This section determines the biaxial strain in the (0001) plane for which Si3Ge5 (P3m1) attains a minimum direct gap of 0.72 eV, to within 0.02 eV, using HSE06@PBE calculations in GPAW. Before these calculations, the structures were relaxed with a different method, PBE. For this question, the available settings are 0, +0.5, +1 and +1.5 %. Runs at any setting in between cannot be made.

The initial run is made at 0 % and gives 0.95 eV. The search began at one of the two extreme settings, and the value obtained there was too high. This leaves only the settings on a single side as options, and +0.5 % was run next. It gave 0.86 eV. By a linear estimate from the two most recent runs, the target lies at about +1.28 %. The calculation at the nearest available setting, +1.5 %, gives 0.68 eV. With the target somewhere between the values at +0.5 % and +1.5 %, the search continues at +1 %, where the result is 0.77 eV. Between the neighbouring settings +1 % and +1.5 %, the result passes through the target of 0.72 eV, but neither setting itself lies within the tolerance. A straight line between their results suggests the target would be reached at about +1.28 %. The closest actual result is that of +1.5 %, namely 0.68 eV.